Which of 15 films that contain gallium has an ionisation energy of 5.117 eV, within 0.070 eV? To find out, we run PBEsol calculations in VASP 6.6.1, one candidate per run.

Here is the band gap for every candidate, taken from earlier calculations:

```
candidate           crystal structure                     film  band gap (eV)
Ga2O3(0001)                      R-3c                   13.5 Å          2.785
ScAlGaN3(11-20)                  P3m1                    9.7 Å          1.955
Al2GaN3(11-20)                  P-3m1                    5.8 Å          0.219
LuGaO3(001)                      C2/m                   11.9 Å          1.628
Ga3InC3(11-20)                  P-6m2                    3.4 Å          0.434
Ga3NO3(0001)                   P6_3/m                    6.2 Å          1.665
Al5Ga2N7(110)                       –  11 Å, Ga at the surface          2.423
Al2GaIn2P5(010)                    Cm                    4.0 Å          1.913
Ga2InAs3(11-20)                  P3m1                    8.2 Å          0.992
GaAlAs2(11-20)                    R3m                   12.0 Å          0.864
Al2Ga2InAs5(11-20)                R3m                    4.1 Å          1.651
GaP(11-20)                   wurtzite                    9.6 Å          1.510
LiGaO2(11-20)                    R-3m                    8.7 Å          2.622
Ga2AsP(110)                     I-42d                    5.9 Å          0.204
AlGa3As2P2(010)                    Cm                    3.9 Å          1.714
```

We can lean on earlier results here. For films that contain gallium, a larger band gap mostly comes with a higher ionisation energy.

First up is LuGaO3(001), at 6.465 eV. The value is too high. A crystal with a smaller band gap is taken next, Ga2AsP(110) (0.204 eV), and gives 5.180 eV. So the search is over, since this crystal is the one being looked for.